To find which of 14 crystals that contain silver reaches a minimum direct gap of 2.4 eV within 0.1 eV, we ran PBE0@PBE calculations in GPAW, one candidate at a time. The structures used here had been relaxed beforehand with PBEsol. The mean atomic mass was already known for every candidate and is listed below.

```
candidate  structure  mean atomic mass (u)
AgAuO           Cmme                 106.9
LiAgF4        P2_1/c                  31.8
TaNbAg2O6         R3                  58.6
Na4AgCl5        Immm                  37.7
BaAg2S2        P-3m1                  83.4
NaAgO         I4/mmm                  49.0
KAgB2H8         P3m1                  14.7
AgAuI2           R3m                 139.7
ZnAg2GeS4        I-4                  60.2
MgAgBO3     P6_3/mmc                  31.8
YAgTe2       P-42_1m                 113.0
LiAg3H4F8       R-3m                  30.4
LiAg7O4         C2/m                  68.8
Rb2LuAgI6      Fm-3m                 121.5
```

For crystals that contain silver, earlier results indicated that the minimum direct gap is mostly smaller where the mean atomic mass is higher. The choice was guided by this.

A first calculation for KAgB2H8 gave 5.3 eV.

This was too high, so a crystal with a higher mean atomic mass came next: AgAuO, whose mean atomic mass is 106.9 u. It gave 2.4 eV.

So this was the crystal in question, found after two runs.